Runs with GFN1-xTB in tblite 0.8.0 determine the strain along [11-20] under uniaxial stress at which BN (P6_3/mmc) has a minimum direct gap of 3.35 eV, within 0.01 eV. Only the settings -2.4, -1.2, 0, +1.2 and +2.4 % are available for this search.

A first run at -1.2 % returns 3.38 eV. That exceeds the target. To learn which way to go, a second run at -2.4 % follows and returns 3.43 eV. A straight line through the last two runs reaches the target at about -0.5 %. The nearest available setting is 0 %, and it gives 3.35 eV. This lies within the tolerance, so the search stops here.